Target substitution energy: candidates from scandium-doped crystals

Which of these 8 scandium-doped crystals comes to a substitution energy of -2.562 eV within 0.200 eV? Candidates are taken one at a time, with r2SCAN+rVV10 calculations in the unnamed plane-wave code. Earlier calculations give the following values of distance to the site's neighbours for the candidates.

```
candidate  crystal structure                                                              defect  mean distance to neighbours (Å)
ZnS                   P6_3mc                                          Sc-doped, cell of 32 atoms                             2.47
Ge2Sb2Te5              P-3m1                                          Sc-doped, cell of 36 atoms                             2.95
LiTaO3                   R3c                                          Sc-doped, cell of 40 atoms                             2.14
SnS2                  P6_3mc                                          Sc-doped, cell of 24 atoms                             2.58
Cu2ZnSnS4                I-4                                          Sc-doped, cell of 32 atoms                             2.44
TiSiC2                   R3m  Sc-doped, −1% biaxial strain in the (0001) plane, cell of 64 atoms                             2.14
LiLa2FeO6                R-3                                          Sc-doped, cell of 40 atoms                             2.47
La2O3                  P-3m1                                          Sc-doped, cell of 45 atoms                             2.53
```

Previous results suggest that, for scandium-doped crystals, the substitution energy is mostly lower where the distance to the site's neighbours is larger. Candidates are picked with this in mind.

Starting with Sc-doped La2O3: 0.364 eV.

Above target, hence a candidate with a larger distance to the site's neighbours: Sc-doped Ge2Sb2Te5, with 2.95 Å, giving -3.160 eV.

The value falls short, so we pick Sc-doped SnS2, with a smaller distance to the site's neighbours of 2.58 Å. Result: -2.502 eV.

This is the crystal we were looking for, so the search stops here.